## Selecting a crystal from crystals that contain potassium by its formation energy

Among 11 crystals that contain potassium, the workflow searches for one with a formation energy of −1.6024 eV/atom within 0.0700 eV/atom. The formation energy is obtained from PBEsol calculations in GPAW 26.7.0, one candidate at a time.

For each candidate, the mean nearest-neighbour distance is already known from previous calculations and is listed below.

| candidate | mean nearest-neighbour distance (Å) |
|---|---|
| KMoS2 (P-1) | 2.54 |
| KTi2BiO6 (P4/mmm) | 2.10 |
| KHgSb (P6_3mc) | 3.02 |
| KVSe2 (C2/c) | 2.61 |
| KAlTe2 (I4/mcm) | 2.85 |
| K3SiCl7 (P4/mbm) | 2.60 |
| K2NbBiO6 (Fm-3m) | 2.17 |
| K2AgI3 (P-3m1) | 3.26 |
| K3FeF6 (Fm-3m) | 2.23 |
| KNa2BiF6 (Fm-3m) | 2.47 |
| Rb2KVF6 (Fm-3m) | 2.24 |

In earlier results for crystals that contain potassium, the formation energy mostly rises with the mean nearest-neighbour distance, so that a larger mean nearest-neighbour distance goes with a higher formation energy. The candidates are chosen accordingly.

1. Starting with Rb2KVF6, the calculated formation energy is −2.8520 eV/atom.
2. Because the value is too low, the search turns to KAlTe2, which has a larger mean nearest-neighbour distance (2.85 Å). The calculation gives −0.7568 eV/atom.
3. From the last two points, a straight line predicts a mean nearest-neighbour distance of roughly 2.60 Å. The nearest remaining crystal is K3SiCl7, with 2.60 Å. It yields −1.6224 eV/atom.

That meets the target of −1.6024 eV/atom within the tolerance, and the search stops after three runs.